## Screening crystals of space group P4/mmm that contain antimony for a target density of states near the Fermi level

Which of 9 crystals of space group P4/mmm that contain antimony has a density of states near the Fermi level of 0.19 states/eV per atom, within 0.01 states/eV per atom? I calculate the density of states near the Fermi level with r2SCAN in the unnamed plane-wave code, one candidate at a time.

I list below the known volume per atom of the candidates, as obtained in earlier calculations.

| candidate | volume per atom (Å³) |
|---|---|
| MgZn3Sb2S | 24.0 |
| GaAlSb2 | 23.6 |
| Li2MgSb | 19.5 |
| Gd4BiSbC4 | 20.8 |
| Ba2TaSbO6 | 15.1 |
| Gd4BiSbN4 | 21.7 |
| Gd4BiSbO4 | 20.6 |
| ScAl2GaSb4 | 24.3 |
| ZrZn4Sb2As2 | 22.5 |

Earlier results for crystals of space group P4/mmm that contain antimony show that those with a larger volume per atom mostly have a higher density of states near the Fermi level. I use this to choose the next candidate.

For Gd4BiSbC4, the first candidate, the density of states near the Fermi level comes out as 0.32 states/eV per atom. The result is above the target. Next is Li2MgSb, with a smaller volume per atom of 19.5 Å³, which gives 0.18 states/eV per atom. This crystal meets the target, and I end the search.